## Target band gap of MgZn4S5 (I-4) and the corresponding thickness of a film with (100) faces

The question is at which thickness of a film with (100) faces the band gap of MgZn4S5 (I-4) comes to 2.10 eV, within 0.01 eV. It was answered by calculations with r2SCAN+rVV10 using VASP. The crystal structures had previously been relaxed with PBEsol. Calculations can be performed only at the following settings: 4.3, 8.6, 12.8 and 17.1 Å.

At 17.1 Å, the first calculation yielded 2.07 eV.

With the first run placed at the end of the range and its value found to be too low, the settings on one side were excluded. The calculation at 12.8 Å followed and gave 2.09 eV. This result is within the tolerance, so the search was concluded.